For C (diamond), which biaxial strain in the (001) plane gives a density of 3.577 g/cm³? Within 0.010 g/cm³ is close enough. Calculations with r2SCAN in VASP will tell. Calculations can be run at -1.6, -0.8, 0, +0.8 and +1.6 %, and at no other setting.

The first run is at 0 %. It gives 3.533 g/cm³.

So far the value is too low. Since stretching a crystal usually lowers its density, the search moves to -1.6 %. The result is 3.636 g/cm³.

On a straight line through the last two results, the target lies at about -0.68 %. At -0.8 %, the nearest available setting, we get 3.584 g/cm³.

The target is met, so the search finishes.